Selection from films that contain lanthanum on the basis of work function

The task is to find which of 10 films that contain lanthanum has a work function of 3.06 eV, to within 0.05 eV. The work function is calculated for one candidate at a time with PBEsol in VASP.

Earlier calculations give the following values of mean nearest-neighbour distance for the candidates.

```
candidate        crystal structure                     film  mean nearest-neighbour distance (Å)
LaAu(010)                     Cmcm                    5.7 Å                                 3.03
LaFe2BiP(101)                    –   7 Å, Bi at the surface                                 2.42
LaMg2Ag4Pb(110)                  –  10 Å, Pb at the surface                                 2.96
CaLaCd2(110)               Heusler                    8.1 Å                                 3.24
LaInCd2(111)                     –   8 Å, Cd at the surface                                 3.16
LaAsTe(010)                   Pnma                    6.2 Å                                 2.91
LaScGe(100)                 I4/mmm                    8.6 Å                                 2.90
LaTiSi2(100)                Pmn2_1                    3.7 Å                                 2.55
LaCo2As2(101)               I4/mmm                    7.5 Å                                 2.40
LaNi2Si2(100)               I4/mmm                    8.2 Å                                 2.40
```

The selection draws on earlier results for films that contain lanthanum, in which a larger mean nearest-neighbour distance has mostly been accompanied by a smaller work function. The first calculation, for LaAu(010), yields 2.63 eV. Next comes LaScGe(100), chosen for its smaller mean nearest-neighbour distance of 2.90 Å because the last result was too low, and it yields 3.00 eV. The value falls short of the target. We therefore moved to LaFe2BiP(101), whose mean nearest-neighbour distance is smaller at 2.42 Å, and obtained 4.34 eV. The value exceeds the target. We therefore moved to LaTiSi2(100), whose mean nearest-neighbour distance is larger at 2.55 Å, and obtained 3.09 eV. That identifies the crystal sought. The search is complete after four runs.